We determine, with PBEsol calculations in VASP 6.6.1, the strain along [100] under uniaxial stress that brings the transverse strain of GaTlBi2 (P4/mmm) to -0.9 % within 0.1 %. The available settings are limited to -1.6, -0.8, +0.8 and +1.6 %.

We start at -0.8 %, which gives 0.4 %. So far the value is too high. The next setting, +1.6 %, is chosen on the side indicated by the fact that a crystal that is stretched in one direction usually shrinks across it, and it gives -0.9 %. This meets the target of -0.9 % within the tolerance, and no further runs are needed.